Task: among 14 crystals that contain gallium, find one with a formation energy of −0.226 eV/atom, within 0.040 eV/atom. I compute one candidate at a time, using PBEsol in Quantum ESPRESSO.

From previous calculations, the candidates have the following volumes per atom:

```
candidate        structure  volume per atom (Å³)
Sc2GaIn2N5             R3m                11.367
Sc2AlGa3N6            P31m                12.090
ZnAlGa                P4mm                16.853
Ga2Cd4AgAuO8            C2                14.791
ZrGaAu        half-Heusler                20.098
YAl2GaN4             P-42m                12.392
Sc4GaInN6               Pm                11.113
GaP                   R-3m                20.198
GaAgSO                P3m1                16.263
YScGaN3               P3m1                11.579
GaCd4CuO6             P2/m                11.999
AlGa6Sb3As4            R3m                25.166
ScAl2GaN4            P-42m                11.604
Ga4SbAs2P             Amm2                23.487
```

For crystals that contain gallium, I know from earlier results that the formation energy is mostly higher when the volume per atom is larger. I pick candidates accordingly. I begin with Sc4GaInN6 and get a formation energy of −1.360 eV/atom. That is below the target. Next is Ga4SbAs2P, with a larger volume per atom of 23.487 Å³. Result: −0.242 eV/atom. Ga4SbAs2P meets the target with −0.242 eV/atom.